**Screening crystals that contain nitrogen by mean nearest-neighbour distance**

Task: among 9 crystals that contain nitrogen, find one with a mean nearest-neighbour distance of 2.193 Å, within 0.010 Å. I compute one candidate at a time, using PBEsol in the unnamed plane-wave code. Known mean atomic mass for all candidates:

| candidate | structure | mean atomic mass (u) |
|---|---|---|
| B2SbN3 | Cmc2_1 | 30.9 |
| ZrHfTiN3 | I4mm | 59.9 |
| Ga3As2N | P3m1 | 62.2 |
| In3AsN2 | P3m1 | 74.6 |
| HfTi2Cr2N5 | R3m | 44.8 |
| AlGa4InN6 | Cm | 42.1 |
| Nb4MoCN4 | P3m1 | 53.6 |
| TaNbN2 | P-3m1 | 75.5 |
| Zr2RuN | P6_3/mmc | 74.4 |

For crystals that contain nitrogen, I know from earlier results that the mean nearest-neighbour distance is mostly larger when the mean atomic mass is higher. I pick candidates accordingly.

I start with B2SbN3. Its mean nearest-neighbour distance comes out at 1.639 Å. Too low a result was obtained, and the next candidate, Zr2RuN, was picked for its higher mean atomic mass of 74.4 u. Its result is 2.388 Å. The last two results, joined by a straight line, point to a mean atomic mass of about 63.1 u. I pick Ga3As2N, at 62.2 u, and get 2.201 Å. That is the crystal sought. I needed three runs to find it.